Among 11 crystals of space group I4_1/amd, the task is to find one with an electronic permittivity of 5.73, within 0.10. The electronic permittivity is calculated with PBEsol in the unnamed code, one candidate at a time.

Earlier calculations give the band gap of each candidate, as listed below.

| candidate | band gap (eV) |
|---|---|
| HfGeO4 | 4.18 |
| AuBr | 1.64 |
| SrCu2O2 | 1.73 |
| LuVO4 | 2.91 |
| ThSiO4 | 4.98 |
| CeO2 | 1.76 |
| HfSiS4 | 1.57 |
| TiO2 | 2.11 |
| HfSiO4 | 5.37 |
| SnSiO4 | 2.27 |
| ZrO2 | 3.90 |

Earlier results for crystals of space group I4_1/amd show that those with a larger band gap mostly have a lower electronic permittivity. This guides the choice of candidates. The search begins with ThSiO4. Its electronic permittivity is 3.78. The result is below the target. We therefore move to a crystal with a smaller band gap, namely LuVO4 (2.91 eV), which gives 4.49. This is too low, so the next candidate has a smaller band gap: CeO2, whose band gap is 1.76 eV. It gives 5.70. That value is close enough to 5.73, so this crystal is the one sought, found after three runs.